Which of 11 crystals that contain molybdenum has a mean nearest-neighbour distance of 1.914 Å, within 0.030 Å? The mean nearest-neighbour distance is calculated for one candidate at a time, with PET-MAD-S 1.6 in UPET. Each candidate's mean atomic mass is available beforehand and is shown in the table.

| candidate | mean atomic mass (u) |
|---|---|
| TiMoN2 (R3m) | 43.0 |
| TaWMoP3 (Amm2) | 92.3 |
| TaMo (P4/nmm) | 138.4 |
| Ru9Mo (P-6m2) | 100.6 |
| HfMo4CN4 (Imm2) | 63.0 |
| TaWMoP3 (P3m1) | 92.3 |
| TaMoO4 (P2_1/c) | 56.8 |
| WMoB8 (Pmmm) | 36.6 |
| WMoSi4 (Cmmm) | 65.4 |
| TaWMo2 (Heusler) | 139.2 |
| ZrMo3N4 (P-6m2) | 54.4 |

For crystals that contain molybdenum, earlier results indicate that a higher mean atomic mass mostly goes with a larger mean nearest-neighbour distance, and the choice of candidates is guided by this.

Starting with TaWMoP3 (P3m1), the mean nearest-neighbour distance is found to be 2.471 Å. The value is above the target, which points to a lower mean atomic mass. Accordingly, WMoB8 (mean atomic mass 36.6 u) is calculated and gives 1.871 Å. According to a straight line through the last two points, the target lies at a mean atomic mass of about 40.6 u. The remaining candidate closest to this is TiMoN2 (43.0 u), giving 1.948 Å. The search is therefore concluded without a crystal that meets the target of 1.914 Å. On the evidence collected and by the search rule, the mean atomic mass of the wanted crystal should lie between 36.6 u and 43.0 u. No candidate that has not yet been computed lies in this range. Of the crystals examined, TiMoN2 came closest, with 1.948 Å.